The task is to find, among 8 crystals of four elements, one whose band gap is 0.842 eV to within 0.040 eV. Each candidate is calculated in turn with PBE in CP2K.

Before starting, it helps to look at what is already known. The mean nearest-neighbour distance of each candidate has been calculated before and is given below.

| candidate | structure | mean nearest-neighbour distance (Å) |
|---|---|---|
| Ga2InSb2P | Imm2 | 2.61 |
| Sr2ZrHfO6 | Pmma | 2.18 |
| ReMoSe2C2 | P2/m | 2.19 |
| CsK3Pt2C4 | P3m1 | 2.17 |
| ZnAl2SnN4 | Pm | 1.94 |
| Zn3CdTe2S2 | P4/mmm | 2.69 |
| LiCuBrF | R3m | 2.18 |
| LaZrFe4Si4 | C2/m | 2.40 |

For crystals of four elements, earlier results give a useful rule: the mean nearest-neighbour distance and the band gap mostly move in opposite directions, so a larger mean nearest-neighbour distance points to a smaller band gap. We let this guide the search. For Ga2InSb2P, our first candidate, the calculation gives 0.000 eV. Too low. We therefore choose LaZrFe4Si4, with a smaller mean nearest-neighbour distance of 2.40 Å, and obtain 0.000 eV. Since we are below the target, we move to a smaller mean nearest-neighbour distance. The candidate is ReMoSe2C2 (2.19 Å), and it gives 0.000 eV. That is too low, so we turn to a crystal with a smaller mean nearest-neighbour distance: ZnAl2SnN4, with 1.94 Å. It gives 0.837 eV. This crystal meets the target of 0.842 eV within the tolerance, so it is the one we were looking for. The search took four runs.